Exercise: which of 9 crystals of space group P-3m1 has a density of states near the Fermi level of 0.53 states/eV per atom, within 0.02 states/eV per atom? The density of states near the Fermi level is calculated with PBE in GPAW, one candidate at a time. The crystal structures were relaxed beforehand with LDA.

The table lists the known mean atomic mass of each candidate.

\begin{tabular}{lr}
\hline
candidate & mean atomic mass (u) \\
\hline
TaVCrC & 74 \\
Co2NiSi6 & 38 \\
W2Te & 165 \\
Ta2Te & 163 \\
Co2RuSi6 & 43 \\
TiTaCrC & 73 \\
W2Mo & 155 \\
Sc2VN3 & 30 \\
TaCrWC & 107 \\
\hline
\end{tabular}

For crystals of space group P-3m1, earlier results link the two properties: a higher mean atomic mass mostly comes with a higher density of states near the Fermi level. This tells us which candidate to try.

First we calculate TiTaCrC. This gives 0.93 states/eV per atom. The value is above the target. The next candidate should have a lower mean atomic mass. We take Sc2VN3, whose mean atomic mass is 30 u. The result is 0.27 states/eV per atom. Draw a straight line through the last two points. It meets the target near a mean atomic mass of 47 u. The closest remaining candidate is Co2RuSi6 (43 u). The result is 0.34 states/eV per atom. The results so far and the search rule place the wanted mean atomic mass between 43 u and 73 u. None of the untried candidates has a mean atomic mass in that range. The closest result was that of Co2RuSi6, at 0.34 states/eV per atom. The search ends here after three runs.